Runs with PBEsol in VASP search for the strain along [010] under uniaxial stress that brings the volume per atom of FeNiB (Ima2) to 8.683 Å³, within 0.008 Å³. At -2.4, -1.2, 0, +1.2 and +2.4 % a run is possible, and at no other setting.

At 0 %, the first result is 8.626 Å³. The value so far is too low. Since stretching a crystal usually gives it more volume, the next setting is +2.4 %. It gives 8.709 Å³. From the last two runs, a linear estimate gives roughly +1.6 %. +1.2 % is the nearest setting on offer, and it yields 8.667 Å³. The search ends without a match. Between the neighbouring settings +1.2 % and +2.4 % the target of 8.683 Å³ is crossed, yet both results miss the tolerance. +1.2 % comes closest, at 8.667 Å³. Linear interpolation puts the target near +1.7 %.